The question addressed is at which biaxial strain in the (010) plane the minimum direct gap of BaSrTi2O6 (Cm) comes to 2.580 eV, within 0.020 eV. It is answered with PBEsol calculations in VASP 6.6.1. The available settings are limited to -1.6, -0.8, 0, +0.8 and +1.6 %.

The first run, at 0 %, gives 2.343 eV. The value lies below the target. To establish the direction, a further run is made at +1.6 %, which gives 2.567 eV. The tolerance is met, and the search is concluded after two runs.